### Tuning the volume per atom of Si3Sn (P-4m2) by share of Sn replaced by C

This section records a search for the share of Sn replaced by C at which the volume per atom of Si3Sn (P-4m2) equals 18.52 Å³ to within 0.40 Å³. All runs used r2SCAN in the unnamed code. My runs can be set up at 0, 25, 50, 75 and 100 % and nowhere else.

At 0 %, the first run gives 23.43 Å³. The first run was at an extreme setting and gave a value that was too high. Only settings on one side of it remain, so I continued with 25 %, which gives 21.14 Å³. Taking the last two runs and joining them by a straight line gives about 54 % for the target. Running 50 %, the closest available, gives 18.70 Å³. The run at 50 % gives 18.70 Å³ and meets the target of 18.52 Å³, after three runs.